## The c-axis product of resistivity and mean free path of Mg (hcp) as a function of the biaxial strain in the (0001) plane

Using PBE in SIESTA 5.4.2, we seek the biaxial strain in the (0001) plane for which the c-axis product of resistivity and mean free path of Mg (hcp) comes to 8.813 ×10⁻¹⁶ Ω m², allowing a tolerance of 0.020 ×10⁻¹⁶ Ω m². Because the runs could be performed only at 0, +0.5, +1 and +1.5 %, the search for the wanted value is restricted to these settings.

Starting at 0 %, the calculation returns 8.668 ×10⁻¹⁶ Ω m². With the first run at a limit of the range and its value too low, the search could move in one direction only. It turned next to +1 %, and the result was 8.964 ×10⁻¹⁶ Ω m². The straight line through the two latest points crosses the target at about +0.49 %, and the nearest available setting, +0.5 %, yields 8.819 ×10⁻¹⁶ Ω m². This meets the target of 8.813 ×10⁻¹⁶ Ω m² within the tolerance, and the search stops.